# Looking through crystals that contain carbon for a set density of states at the Fermi level

The task is to find, among 11 crystals that contain carbon, one with a density of states at the Fermi level of 0.16 states/eV per atom, give or take 0.01 states/eV per atom. Each candidate is calculated in turn with LDA (VWN) in FLEUR. The crystal structures were relaxed beforehand with PBEsol.

The following table lists the known mean atomic mass of each candidate:

\begin{tabular}{lrr}
\hline
candidate & structure & mean atomic mass (u) \\
\hline
Ti2CN & P4/mmm & 30.44 \\
TiC & P6\_3mc & 29.94 \\
TiTaVC3 & P3m1 & 52.63 \\
TaVMoC3 & P3m1 & 60.65 \\
YNbC2 & R-3m & 51.46 \\
ErNbC2 & R-3m & 71.05 \\
ZrNbC2 & R-3m & 52.04 \\
LuNbC2 & R-3m & 72.97 \\
TaNbVC3 & P3m1 & 60.14 \\
ScNbC2 & R-3m & 40.47 \\
TaVWC3 & P3m1 & 75.29 \\
\hline
\end{tabular}

The choice of candidates draws on a trend seen in crystals that contain carbon. There, a higher mean atomic mass mostly goes with a higher density of states at the Fermi level.

First up is TaVWC3, with a result of 0.48 states/eV per atom.

That is too high, so the next candidate should have a lower mean atomic mass. The choice is LuNbC2, whose mean atomic mass is 72.97 u. It gives 0.17 states/eV per atom.

With 0.17 states/eV per atom, LuNbC2 is the crystal we were looking for. It took two runs to find it.